The task: among 9 crystals of two elements, find one with a density of states near the Fermi level of 0.46 states/eV per atom, within 0.01 states/eV per atom. Each candidate takes an HSE03 calculation in VASP, run one after another. All structures had first been relaxed with a separate method, r2SCAN. Here are the candidates with their known mean atomic mass:

```
candidate	structure	mean atomic mass (u)
Cr3Si	Pm-3n	46
AlNi	R-3m	43
BP	WC type	21
PdTe	NiAs type	117
NbSi2	I4/mmm	50
BP	NiAs type	21
Hf2Ge	I4/mcm	143
AlNi	CsCl type	43
InTe	rock salt	121
```

Among crystals of two elements, a higher mean atomic mass mostly goes with a higher density of states near the Fermi level, according to earlier results. This helps us choose. Starting with BP (WC type), we get a density of states near the Fermi level of 0.26 states/eV per atom. This lies below the target. A crystal with a higher mean atomic mass comes next, namely InTe (121 u), and the result is 0.46 states/eV per atom. This is the crystal we were looking for.